**Biaxial strain in its plane as a control parameter for the maximum zone-centre phonon frequency without LO shift of Mo2Se3S (single layer)**

The target is a maximum zone-centre phonon frequency without LO shift of 411.1 cm⁻¹ for Mo2Se3S (single layer), with an accepted deviation of 0.5 cm⁻¹. The required biaxial strain in its plane is found from a series of PBEsol calculations in the unnamed plane-wave code. The available settings are limited to 0, +0.75, +1.5 and +2.25 %, and no runs are possible at other values.

The search is started at 0 %, where 414.4 cm⁻¹ is found. With the first run made at a limit of the range and its value too high, settings on only one side are left for consideration. +0.75 % is selected next. The result is 411.4 cm⁻¹. With this result inside the tolerance, the search is complete after two runs.